Calculations with HSE06@PBE in GPAW were used to find the biaxial strain in the (0001) plane at which GeBi3SbTe7 (P3m1) attains a band gap of 0.67 eV, within 0.02 eV. The structures used had been relaxed beforehand with r2SCAN+rVV10. Results can be obtained at -1.2, 0, +1.2 and +2.4 %, and at no other settings.

The search was begun at 0 %, where 0.79 eV was obtained. As the value was too high and the direction of change was not yet known, a second run was made at +1.2 %. It gave 0.71 eV. The direction proved correct but the step too small, and a further run at +2.4 % gave 0.62 eV. Between +1.2 % and +2.4 %, two neighbouring settings, the target of 0.67 eV is passed, but neither result lies within the tolerance. The nearer one belongs to +1.2 % and amounts to 0.71 eV. On a straight line between the two, the target would be reached at about +1.7 %.